The task is to find the pressure that brings the mean nearest-neighbour distance of Mg3Zn3Cd2O8 (Cm) to 1.988 Å. A deviation of up to 0.002 Å is accepted. We use WC in SIESTA 5.4.2. We can compute results at 0, 3, 6 and 12 GPa, and at no other setting.

The search begins at 0 GPa, with a result of 2.001 Å. A value that is too high calls for a change of setting. Since pressure usually brings the atoms closer together, the change went toward 6 GPa. This gave 1.974 Å. Drawing a straight line through the last two results gives about 2.9 GPa. The run at 3 GPa, the nearest setting, yields 1.987 Å. This is close enough to the target of 1.988 Å. The search stops here.